The task is to find the pressure at which Pt7Si4 (Imm2) has a density of 15.096 g/cm³, to within 0.030 g/cm³. The calculations use MACE-MPA-0 in MACE. The available settings are 0, 2, 4 and 8 GPa, and no others can be used for a run.

We begin with 0 GPa, which gives 14.884 g/cm³. The current value is too low, and since pressure raises the density, we choose 4 GPa for the next run. It yields 15.183 g/cm³.

Drawing a straight line through the last two points, we expect the target at about 2.8 GPa. At 2 GPa, the nearest setting we can use, the result is 15.038 g/cm³. Between 2 GPa and 4 GPa there is no further setting to try, and neither of them comes within the tolerance of the target, even though 15.096 g/cm³ lies between their results. The closer one is 2 GPa, giving 15.038 g/cm³. Drawing a straight line between the two results, the target is reached at about 2.8 GPa.

The table below lists every run described above, in the order in which it was made.

| pressure (GPa) | density (g/cm³) |
|---|---|
| 0 | 14.884 |
| 4 | 15.183 |
| 2 | 15.038 |